The question is at which thickness of a film with (110) faces the ionisation energy of ZnTe (zinc blende) reaches 5.620 eV, within 0.007 eV. I answered it with HSE06@PBE calculations in GPAW 26.7.0. All geometries had been relaxed with r2SCAN before I ran these calculations. My runs are limited to 4.3, 8.6, 12.8 and 17.1 Å, with nothing in between.

I started at 4.3 Å and got 5.909 eV. With the first run placed at one end of the range of settings and its result too high, all remaining candidates lie on a single side. Among them, 8.6 Å comes next, and it gives 5.687 eV. The change was in the right direction, just too small, so the next run was at 12.8 Å, which gives 5.643 eV. Right direction, not far enough. Going on to 17.1 Å gives 5.625 eV. With 5.625 eV at 17.1 Å, the target of 5.620 eV is met after four runs.

The table below lists all of these runs in the order I ran them.

| thickness (Å) | ionisation energy (eV) |
|---|---|
| 4.3 | 5.909 |
| 8.6 | 5.687 |
| 12.8 | 5.643 |
| 17.1 | 5.625 |